# The minimum direct gap of crystals of two elements and a search for a target value

Here we search 14 crystals of two elements for a minimum direct gap of 0.83 eV. The tolerance is 0.10 eV. We calculate one candidate after the other with optB88-vdW in VASP. The table below gives the known mean atomic mass of each candidate.

\begin{tabular}{lrr}
\hline
candidate & structure & mean atomic mass (u) \\
\hline
Cu2Se & Pn-3m & 68.69 \\
BeO & wurtzite & 12.51 \\
TlI & Cmcm & 165.64 \\
GeC & P3m1 & 42.32 \\
AlN & P-6m2 & 20.49 \\
BS & R-3m & 21.44 \\
Si3Ge2 & R-3m & 45.90 \\
SiS2 & Ibam & 30.74 \\
MgS & rock salt & 28.18 \\
ZnS & P6\_3mc & 48.72 \\
SnO2 & rutile & 50.24 \\
YN & P6\_3/mmc & 51.46 \\
MgO & P4\_2/mnm & 20.15 \\
Li3As & Fm-3m & 23.94 \\
\hline
\end{tabular}

We can lean on earlier results for crystals of two elements. In those, crystals with a higher mean atomic mass mostly had a smaller minimum direct gap. The choice follows this trend.

1. We start with AlN. The result is 2.00 eV.
2. The result is too high. We move to a higher mean atomic mass and take Si3Ge2 (45.90 u). It gives 0.88 eV.

This is the crystal we were looking for.